Screening of crystals of four elements for a target maximum zone-centre phonon frequency without LO shift

The target is a maximum zone-centre phonon frequency without LO shift of 393.5 cm⁻¹, with a tolerance of 20.0 cm⁻¹, and the candidates are 14 crystals of four elements. Their maximum zone-centre phonon frequency without LO shift is calculated individually with PET-OMAD-S in UPET. From earlier calculations, the bulk modulus of the candidates is as follows.

| candidate | bulk modulus (GPa) |
|---|---|
| In2Cu2Se3S (C2) | 63 |
| In3AsPN (P3m1) | 72 |
| CdPb2SeS2 (P-3m1) | 59 |
| Zr2Hf2TiN5 (I4mm) | 247 |
| NbSiGeC (P3m1) | 122 |
| ZnSiBiAs (R3m) | 49 |
| ScAl2B5P8 (Cm) | 100 |
| ScGa4InN6 (Cm) | 162 |
| ZrHf2C2N (P-3m1) | 236 |
| Mg2Zn2CdS5 (I-4m2) | 64 |
| Hf3Ti2WN6 (C2/m) | 282 |
| CdAg2GeTe4 (I-42m) | 45 |
| TaWMoN3 (P-6m2) | 336 |
| AlIn3Sb3As (Pmm2) | 45 |

Within crystals of four elements, those with a higher bulk modulus have in earlier results mostly shown a higher maximum zone-centre phonon frequency without LO shift. The next candidate is chosen with this in mind.

The first calculation, for In3AsPN, yields a maximum zone-centre phonon frequency without LO shift of 482.0 cm⁻¹. Since the value is too high, the search moves to a lower bulk modulus and takes CdAg2GeTe4 (45 GPa), which yields 215.1 cm⁻¹. The last two results, connected by a straight line, point to a bulk modulus of about 63 GPa. The next candidate is therefore In2Cu2Se3S, whose bulk modulus of 63 GPa is closest. Its result is 290.0 cm⁻¹. Since the value is too low, the search moves to a higher bulk modulus and takes Mg2Zn2CdS5 (64 GPa), which yields 389.7 cm⁻¹. Since this crystal matches the target of 393.5 cm⁻¹, the search concludes with it.